For ScAl2InN4 (I-4), the biaxial strain in the (001) plane that gives a volume per atom of 12.67 Å³, within 0.01 Å³, is sought here with PBE in Quantum ESPRESSO. The accessible settings are limited to -1, 0, +1 and +2 %, and no intermediate values can be run.

The search starts at 0 %, which gives 12.76 Å³. So far the result is too high, and stretching a crystal usually gives it more volume. This points to -1 % as the next setting, which yields 12.67 Å³. The search is complete, since this value is within the tolerance.